For Zr3HfO8 (P-4m2), the strain along [110] under uniaxial stress is varied until the volume per atom comes to 11.086 Å³ within 0.010 Å³. Runs use UPET with PET-MAD-S 1.6+D3(BJ). Only the settings -1, 0, +1 and +2 % are available for runs.

The first run, at 0 %, gives 11.148 Å³.
With the value too high, the search moves toward -1 % because stretching a crystal usually gives it more volume. That run gives 11.083 Å³.
That is close enough to 11.086 Å³, and no further runs are made.
Interpolation between the runs puts an exact 11.086 Å³ at about -0.95 %.